Searching among crystals of space group P4mm for a chosen band gap

Which of 16 crystals of space group P4mm reaches a band gap of 3.562 eV, within 0.100 eV? To answer this, I computed the band gap of one candidate at a time with GLLB-SC in GPAW 26.7.0. Before these calculations, I had relaxed all structures with rev-vdW-DF2. I list below the mean atomic mass of each candidate, which is known in advance.

| candidate | mean atomic mass (u) |
|---|---|
| ZnSnO2 | 54.02 |
| PbZrO3 | 69.28 |
| CdPbO2 | 87.90 |
| SnPbO2 | 89.48 |
| CaSnO2 | 47.70 |
| SnPb3S4 | 108.57 |
| GeSnO2 | 55.83 |
| CaSnI2F2 | 75.10 |
| PbTiO3 | 60.61 |
| SnPbSe2 | 120.96 |
| MgSnO2 | 43.75 |
| SnPbO3 | 74.78 |
| SnPb3Se4 | 132.02 |
| SnPb3O4 | 100.54 |
| CdSnO2 | 65.78 |
| ZnPbO2 | 76.14 |

For crystals of space group P4mm, previous results indicate that the band gap is mostly smaller when the mean atomic mass is higher. This guided my selection.

1. The search opened with PbTiO3, which yielded 3.174 eV.
2. With the result too low, I selected ZnSnO2, which has a lower mean atomic mass of 54.02 u. It yielded 2.845 eV.
3. The result for ZnSnO2 moved away from the target, contrary to the rule of thumb, so the mean atomic mass is evidently not all that matters. I continued the search nonetheless. With the result too low, I selected MgSnO2, which has a lower mean atomic mass of 43.75 u. It yielded 3.548 eV.

With this result inside the tolerance, I identified this crystal as the one sought.